## GaAlSb2 (R3m): adjusting biaxial strain in the (0001) plane to obtain a required mean nearest-neighbour distance

This brief records a search for the biaxial strain in the (0001) plane that brings the mean nearest-neighbour distance of GaAlSb2 (R3m) to 2.5833 Å, to within 0.0020 Å, using LDA as implemented in GPAW 26.7.0. Calculations are available only at the following settings: -3, -2, -1 and 0 %.

The run at -1 % returns 2.6128 Å. At this stage the result is too high. It is known that stretching a crystal usually moves its atoms apart. The search therefore moves to -2 %, where the value is 2.5975 Å.

The straight line through the previous two results meets the target at about -2.9 %. Taking the nearest available setting, -3 %, the value obtained is 2.5830 Å. This lies within the tolerance, and the search ends here.